### Screening crystals of space group P3m1 that contain selenium for a target minimum direct gap

Among 9 crystals of space group P3m1 that contain selenium, one with a minimum direct gap of 3.8 eV, within 0.1 eV, is sought. Calculations with mBJ in VASP are run one candidate at a time. The structures used here were relaxed with PBEsol before these calculations were made.

The mean atomic mass is known for all candidates. It is listed below.

```
candidate,mean atomic mass (u)
Pb2TeSe,155
MgHgSe2,96
MgZnSe2,62
ZnCdTeSe,96
Cd4Te2SeS,102
MgCdSe2,74
MgBeSe2,48
Zn2HgTe2Se,111
ZnPbSeS,96
```

Among crystals of space group P3m1 that contain selenium, a higher mean atomic mass mostly goes with a smaller minimum direct gap. This follows from earlier results and guides the search. The search begins with ZnPbSeS. Its minimum direct gap is 2.2 eV. Too low. A crystal with a lower mean atomic mass is next. MgBeSe2 has 48 u and gives 3.8 eV. This matches the target of 3.8 eV. The search stops with this crystal.